I want the strain along [110] under uniaxial stress that brings the volume per atom of SiC (zinc blende) to 10.21 Å³, within 0.01 Å³, and I find it through PBEsol calculations in VASP 6.6.1. In this workflow I am limited to the settings -2, -1, 0, +1 and +2 %.

The run at 0 % comes first and gives 10.35 Å³. So far the result has been too high. Stretching a crystal usually gives it more volume, which is why I chose -2 % for the next run. The result was 10.21 Å³. The search is complete after two runs, as the result falls within the tolerance.